Target: a volume per atom of 7.429 Å³ for BeO (zinc blende), within 0.020 Å³. The biaxial strain in the (111) plane is varied, and each run is calculated with Tersoff in LAMMPS 22 Jul 2025. Calculations are available only at -1.6, -0.8, 0, +0.8 and +1.6 %.

We start at -1.6 % and obtain 7.210 Å³. As the value is too low and stretching a crystal usually gives it more volume, the next run uses -0.8 %. The result is 7.312 Å³. Fitting a straight line to the last two runs puts the target near +0.12 %. At 0 %, the nearest available setting, the result is 7.415 Å³. This satisfies the target within tolerance, and the search ends.